At what pressure does the volume per atom of Ba2ZrTiO6 (P4/mmm) reach 13.424 Å³, to within 0.030 Å³? We answer this with PBEsol calculations in Quantum ESPRESSO. Since calculations could be done at 0, 2, 4, 6 and 8 GPa only, the question must be answered among these values.

At 0 GPa, the starting point, the result is 13.664 Å³.
4 GPa is the next choice: the value is too high, and pressure lowers the volume per atom. It yields 13.361 Å³.
The results at 0 GPa and 4 GPa bracket the target. A run at 2 GPa, between them, yields 13.508 Å³.
Here the search finds no suitable setting. 13.424 Å³ falls between the results of 2 GPa and 4 GPa, two neighbouring settings, and both lie outside the tolerance. The closest result is that of 4 GPa, namely 13.361 Å³, and a linear interpolation suggests 3.1 GPa.

Here, in the order they were made, are all the runs discussed above.

<table>
<tr><th>pressure (GPa)</th><th>volume per atom (Å³)</th></tr>
<tr><td>0</td><td>13.664</td></tr>
<tr><td>4</td><td>13.361</td></tr>
<tr><td>2</td><td>13.508</td></tr>
</table>